# Target density in crystals that contain tin

The question is which of 14 crystals that contain tin reaches a density of 13.755 g/cm³, with a tolerance of 0.400 g/cm³. Candidates are calculated individually with SCAN in VASP.

The following table gives the known mean atomic mass of each candidate.

```
candidate         structure  mean atomic mass (u)
BaSnN3     cubic perovskite                 59.61
Sn3Se2S               P-3m1                 91.02
KSnAs                P6_3mc                 77.58
AgAu2Sn               F-43m                155.13
KYSn2O6               Fm-3m                 46.14
SnPbBi2O6              Pmm2                 83.99
Au3Sn                 Fm-3m                177.41
In4Au3Sn2             P-3m1                143.07
SnSe2                 Fd-3m                 92.22
Ba2TiSnO6             Fm-3m                 53.72
SiSn                  I-4m2                 73.40
NiAuSnSb               P3m1                124.03
MgNi2Sn             Heusler                 65.10
Ca3SnO                Pm-3m                 50.99
```

The choice is guided by earlier results for crystals that contain tin: a higher density is mostly found where the mean atomic mass is higher.

NiAuSnSb is calculated first and gives 10.606 g/cm³.

The value falls short of the target, so the search moves to a higher mean atomic mass. AgAu2Sn, at 155.13 u, gives 13.784 g/cm³.

This crystal meets the target, which ends the search.